# Search for a target density among crystals of space group R-3m

Which of 8 crystals of space group R-3m has a density of 8.98 g/cm³, within 0.20 g/cm³? To answer this, the density is computed for each candidate in turn, with r2SCAN in the unnamed plane-wave code. The following table gives the known mean atomic mass of every candidate.

```
candidate  mean atomic mass (u)
Zr5C2N3                    52.2
Li3Al2                     15.0
Al2Cu3Ru3                  68.5
InP3                       51.9
VPbO2                      72.5
ZrTaC2                     74.0
Li3In2                     50.1
HfZn3Ga3                   83.4
```

Among crystals of space group R-3m, earlier calculations indicate that those with a higher mean atomic mass generally also have a higher density, and the selection was made on this basis.

1. The search begins with InP3, which gives 4.23 g/cm³.
2. This result is too low, so a crystal with a higher mean atomic mass is taken next: ZrTaC2, with 74.0 u. It gives 10.26 g/cm³.
3. A linear estimate from the last two results places the target near a mean atomic mass of 69.3 u. The closest remaining candidate is Al2Cu3Ru3 (68.5 u), which gives 8.87 g/cm³.

As the result lies within the tolerance, the search ended with this crystal.